Goal: find the pressure at which TaBiSe2S2 (P3m1) has a density of 7.944 g/cm³, within 0.050 g/cm³. We use PBE+D3(BJ) calculations in the unnamed code. The data set covers 0, 1.5, 3 and 4.5 GPa and no other settings.

Run 1 is at 0 GPa. The result is 7.572 g/cm³. Because pressure raises the density, a value that is too low calls for a move to 3 GPa. The run with 3 GPa gives 8.084 g/cm³. A linear estimate from the last two runs gives about 2.2 GPa. We run at the nearest setting, 1.5 GPa, and get 7.854 g/cm³. The search ends without a match. The target, 7.944 g/cm³, falls between the results for 1.5 GPa and 3 GPa. These are neighbouring settings, but neither is close enough. 1.5 GPa comes closest, at 7.854 g/cm³. Linear interpolation puts the target near 2.1 GPa.

The table below lists all runs described above, in the order they were made.

| pressure (GPa) | density (g/cm³) |
|---|---|
| 0 | 7.572 |
| 3 | 8.084 |
| 1.5 | 7.854 |